Question: which of 12 crystals of space group P2/m has a density of 8.192 g/cm³, within 0.300 g/cm³? The density is calculated with LDA in VASP, one candidate at a time.

The mean atomic mass is known for all of them. It is listed below.

| candidate | mean atomic mass (u) |
|---|---|
| TaW5 | 183.36 |
| HfV2RuS8 | 53.16 |
| LaYCu2O4 | 52.36 |
| MgZnC2N4 | 21.22 |
| LiAg2 | 74.23 |
| Zn2Co4AgAu | 83.92 |
| FeCoNiPt | 92.14 |
| YScIn2N4 | 52.44 |
| YAlGa2N4 | 38.92 |
| TiNbN2 | 42.20 |
| NbW2MoSi8 | 65.10 |
| FeCo2Ni3 | 58.30 |

For crystals of space group P2/m, a higher mean atomic mass mostly goes with a higher density. We use this to pick the next candidate.

The first candidate is TiNbN2. Its density comes out at 7.195 g/cm³. The value falls short. The choice moves to a higher mean atomic mass: LaYCu2O4, at 52.36 u. It gives 5.451 g/cm³. LaYCu2O4 breaks the rule of thumb. Its result lies further from the target. Other factors besides the mean atomic mass matter. The search continues. Since the result is too low, the next candidate has a higher mean atomic mass. This is LiAg2, with 74.23 u. Its result: 8.198 g/cm³. The result is within the tolerance. The search ends with this crystal.